Reaching a target density in Cd2HgTe3 (I-4m2) by adjusting the biaxial strain in the (001) plane

The question here is at which biaxial strain in the (001) plane the density of Cd2HgTe3 (I-4m2) reaches 6.535 g/cm³, within 0.005 g/cm³. We answer it with PET-OMAD-S calculations in UPET 0.3.1. The available settings are limited to -2.4, -1.6, -0.8 and 0 %.

At 0 %, the first calculation yields 6.505 g/cm³.

Our current value is too low, and stretching a crystal usually lowers its density. The search therefore moves to -1.6 %, which gives 6.569 g/cm³.

The last two runs, joined by a straight line, put the target at roughly -0.75 %. At -0.8 %, the closest setting to that, the result is 6.535 g/cm³.

The result is close enough to the target, so we are done after three runs.